The aim is to find which of 11 crystals of space group Pmm2 has a net spin moment per atom of 0.6 μB, within 0.1 μB. The net spin moment per atom is calculated for one candidate at a time with PBE in the unnamed plane-wave code. Earlier calculations provide the density of states near the Fermi level for all candidates, as listed below.

```
candidate	DOS within 0.2 eV of the Fermi level (states/eV per atom)
MnNi2Pt	0.885
ZrVN2	0.639
Ni3Ru3P4	0.523
CoNiSi2	0.362
MnCo2Ni	1.471
TiRuPb2O6	0.362
MnFeCo2Ni4	0.964
CoNiSn2	0.571
ScZr2V	1.182
Fe3Co5	0.871
ScHf2V	1.099
```

Earlier results for crystals of space group Pmm2 show that those with a higher density of states near the Fermi level mostly have a larger net spin moment per atom. This was used to guide the choice.

1. ScHf2V is calculated first. Its net spin moment per atom is 0.2 μB.
2. The result is too low, so a crystal with a higher density of states near the Fermi level is chosen next: ScZr2V, with 1.182 states/eV per atom. It gives 0.3 μB.
3. A straight line through the last two results puts the target at a density of states near the Fermi level of about 1.431 states/eV per atom. Of the candidates left, MnCo2Ni comes nearest, with 1.471 states/eV per atom, and it gives 1.4 μB.

Based on the results and the rule used to guide the search, the crystal sought should have a density of states near the Fermi level between 1.182 states/eV per atom and 1.471 states/eV per atom. None of the remaining candidates falls within these limits, so the search was stopped. The nearest value came from ScZr2V (0.3 μB).